**Finding the share of In replaced by Al that gives GaInAs2 (Cm) a wanted lattice parameter c**

The task: find the share of In replaced by Al at which GaInAs2 (Cm) has a lattice parameter c of 7.018 Å, to within 0.010 Å. Each run is a PBEsol calculation in VASP 6.6.1. Only the settings 0, 33.3, 66.7 and 100 % are available for runs.

We start at 33.3 % and get 7.103 Å.

We are too high, and a single run says nothing about the direction. So we also run at 66.7 %, which gives 7.021 Å. That is close enough to 7.018 Å, so we stop.